What strain along [11-20] under uniaxial stress gives PdTe2 (CdI2 type) a volume per atom of 25.06 Å³, within 0.01 Å³? PET-MAD-S 1.6 calculations in UPET provide the answer. Calculations are available only at -4.5, -3, -1.5 and 0 %.

The first run, at 0 %, gives 25.29 Å³. The value so far is too high. Since stretching a crystal usually gives it more volume, the next setting is −1.5 %, which gives 25.20 Å³.

Through the last two results, a straight line meets the target at about −3.8 %, so the next run is at −4.5 %. It gives 25.06 Å³. This meets the target of 25.06 Å³ within the tolerance after three runs.